For Al4SbAs2P (Pm) we ask which biaxial strain in the (001) plane gives a density of 3.75 g/cm³ within 0.01 g/cm³. The answer comes from a series of PBEsol calculations carried out in GPAW 26.7.0. Keep in mind that runs are possible only at -3, -2, -1 and 0 %.

We start at 0 % and obtain 3.59 g/cm³.

The value so far is too low. Since stretching a crystal usually lowers its density, the next run uses -2 %, which gives 3.69 g/cm³.

Drawing a straight line through the last two points, we expect the target at about -3.2 %. At -3 %, the nearest setting we can use, the result is 3.75 g/cm³.

That is within the tolerance, and the search ends here.